The goal is a Young's modulus of 154.9 GPa, within 10.0 GPa. The candidates are 13 crystals of space group Imm2. We calculate them one after the other with SevenNet-l3i5, using SevenNet 0.13.0.

For each candidate, the formation energy is known from earlier work. Here are the values.

```
candidate    formation energy (eV/atom)
CrNiTe2                          -0.142
NiRu5Si3Ge3                      -0.375
YScInN3                          -1.103
Mg3ZnF8                          -3.268
CdHg4Se5                         -0.294
TaNbP2                           -0.973
Al4AgAu3O8                       -1.915
ZnCdHgS3                         -0.516
Ag2Au6Sn                         -0.039
Mg2Hg3S5                         -0.630
TaVN2                            -1.078
AlGaInP3                         -0.422
ZrHfTiN3                         -1.728
```

We use a trend from earlier results. In crystals of space group Imm2, a higher formation energy usually comes with a lower Young's modulus.

The first candidate is ZrHfTiN3. The calculation gives 325.6 GPa. Too high. We move to a higher formation energy and choose CdHg4Se5, whose formation energy is -0.294 eV/atom. The result is 34.7 GPa. A straight line through the last two results reaches the target at a formation energy of about -0.887 eV/atom. The nearest remaining candidate is TaNbP2, with -0.973 eV/atom. We get 254.2 GPa. We draw a straight line through the last two results. It points to a formation energy of about -0.666 eV/atom. The closest remaining crystal is Mg2Hg3S5 (-0.630 eV/atom). Its result is 40.6 GPa. We made four runs toward the target of 154.9 GPa. None of them found the wanted crystal. By the search rule and these results, its formation energy should be between -0.973 eV/atom and -0.630 eV/atom. There is no untried candidate in this range. The closest was TaNbP2, with 254.2 GPa.